At what pressure does Al6CoCu4Ru (P2/m) have a lattice parameter c of 7.074 Å, within 0.006 Å? This is determined by calculation, using PW91 in SIESTA 5.4.2. Only the settings 0, 1.5, 3, 4.5 and 6 GPa are available for calculation.

Starting at 0 GPa, the value obtained is 7.152 Å. The result stands too high, and pressure usually shortens the lattice parameters. On that basis 1.5 GPa is chosen next and gives 7.122 Å.

On a linear estimate the target lies at roughly 3.9 GPa, so the next run was at 4.5 GPa. It gives 7.061 Å. With the target bracketed by 1.5 GPa and 4.5 GPa, the next run was made at 3 GPa: 7.090 Å. The bracketing settings 3 GPa and 4.5 GPa are neighbours, and neither brings the result within tolerance of the target, which is 7.074 Å. Of the two, 4.5 GPa is closer, at 7.061 Å. A linear fit between them meets the target at approximately 3.8 GPa.